Selecting crystals of space group F-43m by density

Goal: find, among 12 crystals of space group F-43m, a crystal whose density is within 0.20 g/cm³ of 7.97 g/cm³. The density of each candidate is calculated separately with PBEsol in GPAW 26.7.0. The mean atomic mass of each candidate is already known and listed below.

```
candidate   mean atomic mass (u)
Li2TlCd                     82.7
Ge7Sn8C                     91.9
Zn2AgSn                     89.3
LiBeCuIr                    67.9
TiAlFeCo                    47.4
LaTiAlPbO6                  51.7
Mn2PdPt                    102.8
InAgAu2                    154.2
NbCo4W                      85.4
CsRbPdCl6                   59.7
LiInCo4Se8                  70.7
Li2AuSb                     83.2
```

Within crystals of space group F-43m, earlier results link a higher mean atomic mass to a higher density in most cases. Candidates are chosen with this in mind. We start with Li2TlCd: 7.22 g/cm³. The result falls short of the target. Moving to a higher mean atomic mass, we take Zn2AgSn (89.3 u), which gives 8.11 g/cm³. The search therefore ends: this is the crystal sought.